Among 9 crystals of space group I-4m2 that contain germanium, we seek one whose minimum direct gap is 1.041 eV, to within 0.200 eV. Each candidate is calculated in turn with G0W0@PBE, using VASP 6.6.1. The structures on which these results rest had been relaxed with PBEsol beforehand.

For all candidates, the mean atomic mass is known in advance. The values are as follows.

| candidate | mean atomic mass (u) |
|---|---|
| Si5Ge | 35.5 |
| Si4GeSn | 50.6 |
| SiGeO4 | 27.5 |
| Si2Ge3Sn | 65.5 |
| Si2Ge | 42.9 |
| ZrGeO4 | 38.0 |
| HfGeO4 | 52.5 |
| TiGeO4 | 30.7 |
| Si3GeSn2 | 65.7 |

For crystals of space group I-4m2 that contain germanium, earlier results indicate that the minimum direct gap is mostly smaller where the mean atomic mass is higher. The choice of candidate is guided accordingly.

1. We begin with Si4GeSn, for which the calculation gives 0.762 eV.
2. The result falls short of the target. We therefore turn to Si2Ge, whose mean atomic mass is lower at 42.9 u, and obtain 1.079 eV.

The value is within the tolerance of the target, and this crystal is the one sought.